At which biaxial strain in its plane does the band gap of PtSnSe4 (single layer) come to 0.783 eV, within 0.010 eV? We find out with PBEsol in VASP 6.6.1. We restrict the search to the settings we can compute, which are -1.2, 0, +1.2 and +2.4 %.

We begin with +2.4 %. This gives 0.926 eV.

The first run used a setting at one end of the range and gave a value that is too high. Only settings on one side remain. The next run therefore uses 0 %, which gives 0.789 eV.

This meets the target of 0.783 eV. The search ends.